# AlIr (CsCl type): the pressure that gives a chosen Young's modulus

At which pressure does the Young's modulus of AlIr (CsCl type) reach 276.86 GPa, within 2.00 GPa? Calculations with PBEsol in VASP answer this. Calculations can be done at 0, 2.5, 5 and 10 GPa and at no other setting.

A first calculation at 10 GPa yields 313.82 GPa.

A value that is too high at the outermost setting leaves a single direction open. The search therefore continues with 5 GPa and obtains 289.92 GPa.

A linear estimate from the last two runs puts the target at about 2.3 GPa. The nearest available setting, 2.5 GPa, gives 277.80 GPa.

This agrees with 276.86 GPa to within the tolerance, and the search is complete.